Picking from crystals that contain aluminium by band gap

Here the task is to find, among 10 crystals that contain aluminium, a crystal whose band gap is 4.4 eV, with a tolerance of 0.1 eV. Each candidate is calculated separately with SCAN, running VASP 6.6.1. The crystal structures had been relaxed beforehand with a different method, r2SCAN.

The table below lists the mean atomic mass of each candidate, which is already known.

```
candidate  structure  mean atomic mass (u)
Al2SiGeO7         Cm                 24.24
Al3BAsP3        Pmm2                 32.45
LuAlB4          Cmmm                 40.87
SrAl2PbO6     P4/mmm                 44.48
ScAl2GaN4       P2/m                 28.08
Sr2NbAlO6     P4/mmm                 39.11
Al2PN             Cm                 24.74
NbAl9W2          P-1                 58.62
Al3Ni2Ru        Cmmm                 49.90
InAlSb2          R3m                 96.33
```

I rely on a pattern seen earlier for crystals that contain aluminium: those with a higher mean atomic mass mostly show a smaller band gap.

To begin, I calculate Sr2NbAlO6 and obtain a band gap of 0.8 eV. The result is too low. The next candidate should have a lower mean atomic mass, so I take Al2SiGeO7, with 24.24 u, and obtain 4.5 eV. That is within the tolerance, so this is the crystal I was looking for.